We want to find, among 15 crystals that contain niobium, a crystal whose maximum zone-centre phonon frequency without LO shift is 323 cm⁻¹, allowing 20 cm⁻¹. The maximum zone-centre phonon frequency without LO shift is calculated for one candidate after another with PET-MAD-S 1.6 in UPET 0.3.1. From earlier calculations we already know the mean nearest-neighbour distance of every candidate. They are collected here.

```
candidate   structure  mean nearest-neighbour distance (Å)
ZrNbC2         P4/mmm                                2.291
Ta5NbC6          Pmmm                                2.225
HfNb5N6           R32                                2.210
Nb3Al           Fm-3m                                2.831
NbTe        NiAs type                                2.821
NbTlSi2        P6_3mc                                2.586
Ti9Nb           P-6m2                                2.889
TaNbGe2         P-6m2                                2.548
Nb3WSi2            C2                                2.572
NbTlSn2        P6_3mc                                3.049
Ta2Nb3C2N3       Amm2                                2.233
TaNb5AsP5          Cm                                2.544
HfNbW2Mo2        Imm2                                2.789
Ca4NbBiS8        C2/m                                2.571
Ti2NbVN4         Cmmm                                2.100
```

Among crystals that contain niobium, a larger mean nearest-neighbour distance has mostly gone with a lower maximum zone-centre phonon frequency without LO shift in earlier results. We use this to decide which candidate to try.

For NbTlSn2, the first candidate, the maximum zone-centre phonon frequency without LO shift is 199 cm⁻¹. We are below the target, so we move to a smaller mean nearest-neighbour distance and take Nb3Al (2.831 Å). The result is 298 cm⁻¹. The straight line through the two most recent results meets the target at a mean nearest-neighbour distance near 2.776 Å. So HfNbW2Mo2 is next, at 2.789 Å, and it gives 319 cm⁻¹. This crystal satisfies the requirement, and we can stop after three runs.